The task: find which of 14 films that contain carbon reaches a work function of 3.67 eV, within 0.04 eV, calculating one candidate at a time with PBE in GPAW.

Earlier calculations supply the following values of mean nearest-neighbour distance:

\begin{tabular}{lrrr}
\hline
candidate & crystal structure & film & mean nearest-neighbour distance (Å) \\
\hline
Nb2C(10-10) & CdI2 type & 8.1 Å & 2.1484 \\
SiGe2C3(010) & Cm & 8.0 Å & 1.7306 \\
TaNbCN(010) & Cm & 7.5 Å & 2.1379 \\
LaC2(110) & I4/mmm & 11.2 Å & 1.7448 \\
HfMoC(11-20) & P3m1 & 7.8 Å & 2.1061 \\
HfNbC2(001) & – & 9 Å, Hf at the surface & 2.2240 \\
Ta2C(10-10) & CdI2 type & 10.8 Å & 2.1620 \\
Zr2CN(11-20) & R-3m & 9.9 Å & 2.2255 \\
TaVC2(11-20) & R-3m & 4.6 Å & 2.0853 \\
Ti2SiC(100) & Pmn2\_1 & 8.9 Å & 2.1161 \\
TaSiC2(11-20) & P3m1 & 6.4 Å & 1.9007 \\
V2CN(110) & P4/mmm & 6.2 Å & 2.0018 \\
FeBC(10-10) & P6\_3mc & 9.4 Å & 1.7423 \\
TaNbC2(11-20) & P-6m2 & 9.3 Å & 2.0961 \\
\hline
\end{tabular}

In earlier results for films that contain carbon, mean nearest-neighbour distance and work function mostly move in opposite directions, a larger mean nearest-neighbour distance coming with lower values of work function. The next candidate is chosen accordingly.

1. First comes Ti2SiC(100), which gives 3.84 eV.
2. This is more than the target, which points toward a larger mean nearest-neighbour distance. Ta2C(10-10), with 2.1620 Å, gives 3.66 eV.

That meets the target of 3.67 eV, and the search stops after two runs.